# The density of Mg4TeSe3 (Cm) as a function of biaxial strain in the (001) plane

For Mg4TeSe3 (Cm), we search for the biaxial strain in the (001) plane that gives a density of 3.36 g/cm³ within 0.01 g/cm³. The runs use PET-MAD-S 1.6 in UPET 0.3.1. Calculations are available only at -3, -1.5, 0, +1.5 and +3 %.

Run one uses 0 % and gives 3.41 g/cm³. The value so far is too high. Since stretching a crystal usually lowers its density, the next run uses +3 %. It gives 3.32 g/cm³.

The last two runs suggest, by a straight line, about +1.7 %. The closest setting we can use is +1.5 %. It yields 3.36 g/cm³. The tolerance is met, and the search ends here.